# Finding the pressure that gives CdPbO2 (P4mm) a chosen band gap

For CdPbO2 (P4mm), the band gap is to be brought to 2.11 eV within 0.03 eV by choosing the pressure. Runs use HSE06@PBE in GPAW 26.7.0. The structures had been relaxed beforehand with rev-vdW-DF2. The available settings are 0, 1.5, 3, 4.5 and 6 GPa, and no others.

The first run, at 0 GPa, gives 2.43 eV. 1.5 GPa comes next and gives 2.25 eV. The opening run, made at the end of the range, came out too high, which left only one direction to search. A straight line through the last two runs reaches the target at about 2.7 GPa. The nearest available setting, 3 GPa, gives 2.09 eV. That is within the tolerance, so the search ends here.